Tuning the uniaxial stress of BaTiS3 (P6_3/mmc) through the strain along [1-100] under uniaxial stress

Calculations with SevenNet-0+D3(BJ) in SevenNet locate the strain along [1-100] under uniaxial stress at which the uniaxial stress of BaTiS3 (P6_3/mmc) comes to 0.3 GPa, accepting a deviation of 0.1 GPa. We compute this quantity only at -1, -0.5, +0.5 and +1 %.

We start at +1 % and obtain 0.6 GPa.

With the current value too high, we turn to +0.5 %, because more stretching needs more tensile stress. This run yields 0.3 GPa.

This run satisfies the tolerance and completes the search.